**A wanted volume per atom for Al3Ga2InN6 (Cm) by adjusting the pressure**

Sought: the pressure that brings the volume per atom of Al3Ga2InN6 (Cm) to 11.323 Å³, within 0.050 Å³. Each run uses PBE in VASP. Only the settings 0, 4, 8 and 16 GPa are available for calculation, and no values in between can be run.

A first run at 16 GPa yields 10.938 Å³. It is known that pressure lowers the volume per atom. Because the current value is too low, the next run used 4 GPa and obtained 11.579 Å³. The last two runs, joined by a straight line, point to about 8.8 GPa. At 8 GPa, the nearest available setting, the result is 11.345 Å³. This is within the tolerance. The search is complete after three runs.